Screening crystals of four elements for a target effective electron mass

This brief records a search among 13 crystals of four elements for an effective electron mass of 0.54 mₑ (tolerance 0.04 mₑ). Each candidate is calculated in turn with VASP at the PBEsol level.

The minimum direct gap of each candidate is known from earlier calculations and is listed below.

| candidate | structure | minimum direct gap (eV) |
|---|---|---|
| LaAlCu2O4 | C2/m | 1.6 |
| Ga2Cu2TeS3 | C2 | 0.6 |
| MgZn2SnO4 | P-42m | 0.9 |
| Rb4PdPtC4 | P-3m1 | 1.3 |
| ScAlB2N4 | P-42m | 2.6 |
| NbInSi2O8 | I-4m2 | 3.2 |
| Y2ScGaN4 | P-42m | 0.5 |
| Zn3Cd5Se7S | R3m | 0.5 |
| Mg2Pb3SeS4 | Imm2 | 1.0 |
| Zr2HfSiO8 | P-4m2 | 1.8 |
| CsSbP2O8 | P-3 | 3.3 |
| Mg2Cd2HgS5 | R3m | 0.9 |
| Mg2InAgS4 | I-42m | 1.6 |

The selection is guided by a trend seen in earlier results for crystals of four elements: those with a larger minimum direct gap tend to have a larger effective electron mass.

Zr2HfSiO8 is calculated first. Its effective electron mass is 0.40 mₑ. The value lies below the target. Moving to a larger minimum direct gap, the next choice is NbInSi2O8 (minimum direct gap: 3.2 eV), with the result 1.56 mₑ. The last value being too high, ScAlB2N4 follows, with a smaller minimum direct gap of 2.6 eV. It returns 0.55 mₑ. With this result inside the tolerance, the crystal is identified and the search stops.